Which biaxial strain in the (0001) plane gives Na2LiSbO4 (P-6m2) the desired mean nearest-neighbour distance

We seek the biaxial strain in the (0001) plane that brings the mean nearest-neighbour distance of Na2LiSbO4 (P-6m2) to 2.091 Å. The tolerance is 0.001 Å. Calculations use MACE-MPA-0 in MACE. Calculations are available only at -1, -0.5, 0, +0.5 and +1 %.

We start at 0 %. This gives 2.086 Å. The value so far is too low. Since stretching a crystal usually moves its atoms apart, the next run uses +1 %. It gives 2.096 Å.

The last two runs suggest, by a straight line, about +0.50 %. The closest setting we can use is +0.5 %. It yields 2.091 Å. The tolerance is met, and the search ends here.